**LiAlO2 (P4_12_12): choice of share of Li replaced by Mg for a target lattice parameter a**

This entry looks for the share of Li replaced by Mg at which LiAlO2 (P4_12_12) has a lattice parameter a of 5.23 Å, within 0.01 Å. The runs use PET-OMAD-S+D3(BJ) in UPET. Only 0, 6.25, 12.5 and 25 % can be used as settings.

The first run, at 12.5 %, gives 5.16 Å. This falls short of the target. To learn which way the value moves, the next run is at 6.25 %. The result is 5.14 Å.

Wrong direction. The search switches to 25 %. There the value is 5.23 Å. This lies close enough to the target of 5.23 Å. The search stops after three runs.